## GaAs (zinc blende): pressure required for a specified density

Target: a density of 5.292 g/cm³ for GaAs (zinc blende), within 0.007 g/cm³. Setting varied: pressure. Each run is calculated with PBEsol in VASP. The workflow accepts 0, 0.5, 1, 1.5 and 2 GPa as settings and no others.

Starting at 1.5 GPa, the run returns 5.405 g/cm³. The result is too high, and because pressure raises the density, the search moves to 1 GPa. This run gives 5.369 g/cm³. The linear estimate from the last two runs is about -0.07 GPa. The run at 0 GPa, the closest available setting, gives 5.296 g/cm³. The target of 5.292 g/cm³ is met within the tolerance after three runs.